## Determination of the biaxial strain in the (0001) plane that yields a prescribed volume per atom in Cd6TeSe2S3 (P3m1)

The biaxial strain in the (0001) plane at which the volume per atom of Cd6TeSe2S3 (P3m1) reaches 28.598 Å³, within 0.050 Å³, is sought here by calculations with SevenNet-l3i5 in SevenNet 0.13.0. The settings considered here are restricted to -1.5, -0.75, 0, +0.75 and +1.5 %.

A first calculation at 0 % gives 28.998 Å³. It is known that stretching a crystal usually gives it more volume. With the current value too high, the calculation was therefore repeated at -1.5 %, which yielded 28.503 Å³.

Since the target is bracketed by the runs at -1.5 % and 0 %, an intermediate setting, -0.75 %, is chosen. It yields 28.752 Å³. Between the neighbouring settings -1.5 % and -0.75 %, the computed values pass the target of 28.598 Å³, but neither is within the tolerance. The smallest deviation is found for -1.5 %, at 28.503 Å³. Interpolating linearly between the two gives an estimate of about -1.21 % for the target.

The following table gathers every run reported here, in order of execution.

```
strain (%)	volume per atom (Å³)
0	28.998
-1.5	28.503
-0.75	28.752
```